Among 11 crystals of space group Cm, I search for an effective electron mass of 0.302 mₑ within 0.040 mₑ, using mBJ in VASP 6.6.1 for one candidate after another. The geometries used here had been relaxed with r2SCAN in advance. Earlier calculations provide the minimum direct gap for each candidate, as follows.

```
candidate    minimum direct gap (eV)
KPH2SeO3                        5.98
YScB4N6                         3.03
ZrSnPb2S6                       2.07
Sc2AlGaSe6                      1.06
Sc2SiGeO7                       5.88
NaLiY2Te4                       1.48
MgZnSe2                         3.40
Al3Ga3SbAs5                     1.31
Bi3AsTe5Se                      0.81
GaInH6N2F6                      7.85
MgSiGeSnN4                      2.49
```

My choice was guided by earlier results for crystals of space group Cm. In these, a larger minimum direct gap mostly comes with a larger effective electron mass.

1. My first calculation is for Sc2SiGeO7 and gives 3.024 mₑ.
2. Since the value is above the target, I choose Bi3AsTe5Se, whose minimum direct gap is smaller at 0.81 eV. Its result is 0.169 mₑ.
3. A straight line through the last two results puts the target at a minimum direct gap of about 1.05 eV. Of the remaining candidates, Sc2AlGaSe6 comes nearest (1.06 eV), and it gives 0.413 mₑ.

I am ending the search without a match. From the results so far and the rule that guided the search, the crystal I want should have a minimum direct gap between 0.81 eV and 1.06 eV, but none of the untried candidates falls in that range. The closest result was that of Sc2AlGaSe6, at 0.413 mₑ.